### Which of the crystals of space group P4_2nm that contain fluorine has the wanted band gap on the k-point mesh?

We search 10 crystals of space group P4_2nm that contain fluorine for a band gap on the k-point mesh of 0.4 eV, within 0.1 eV, calculating one candidate at a time with PBE+U in VASP. A gap below 0.1 eV counts as zero.

From earlier calculations, each candidate has the following formation energy:

| candidate | formation energy (eV/atom) |
|---|---|
| NaFePdF6 | −2.35 |
| VNiAuF6 | −2.23 |
| LiScCoF6 | −3.41 |
| VAgF6 | −2.49 |
| LiNiPtF6 | −2.13 |
| LiVNiF6 | −2.95 |
| CrFeAgF6 | −2.46 |
| LiZnCoF6 | −2.58 |
| MgCrHgF6 | −2.76 |
| MnCoNiF6 | −2.56 |

The choice follows a trend seen in earlier results for crystals of space group P4_2nm that contain fluorine. Those with a higher formation energy mostly have a smaller band gap on the k-point mesh.

Our first choice, NaFePdF6, yields 1.3 eV. That is too high, so we turn to a crystal with a higher formation energy: LiNiPtF6, with −2.13 eV/atom. It gives 0.4 eV. That value matches the target, 0.4 eV, and the search ends after two runs.